The task: find the share of Si replaced by Ge at which Si3SnO8 (P2/m) has a maximum zone-centre vibration frequency of 976.5 cm⁻¹, within 3.0 cm⁻¹. We use rigid-ion Morse in LAMMPS for each run. Pick from 0, 33.3, 66.7 and 100 %. Those are the only settings we can run.

At 100 %, the first run gives 945.5 cm⁻¹. The first run sat at one end of the settings, and the value was too low. There is nowhere to go but the other way. So the next run uses 33.3 %, which gives 968.7 cm⁻¹.

A straight line through the last two runs reaches the target at about 11 %. The nearest available setting is 0 %. It gives 981.7 cm⁻¹. Neither 0 % nor 33.3 % gives a result within the tolerance. These two settings sit next to each other, and 976.5 cm⁻¹ lies between what they give. So there is no setting left to try. The nearest result comes from 0 %: 981.7 cm⁻¹. Joining the two results with a straight line gives about 13 % for the target.